# Which biaxial strain in the (11-20) plane brings Al3GaO6 (R3) to the desired band gap

Using PBEsol in VASP 6.6.1, I searched for the biaxial strain in the (11-20) plane at which the band gap of Al3GaO6 (R3) equals 4.59 eV, within a tolerance of 0.03 eV. As it stands, we can compute results at -1.5, -0.75, 0, +0.75 and +1.5 % and at no other settings.

The starting point was +1.5 %, where the result was 4.53 eV. +0.75 % was tried next, because the first run, made at the end of the range of settings, gave a value that was too low and left candidates on one side only. It gave 4.66 eV. The search ends without a suitable setting. Between the neighbouring settings +0.75 % and +1.5 %, the results enclose 4.59 eV, yet both fall outside the tolerance. The nearest is +1.5 %, at 4.53 eV, and linear interpolation places the target at roughly +1.15 %.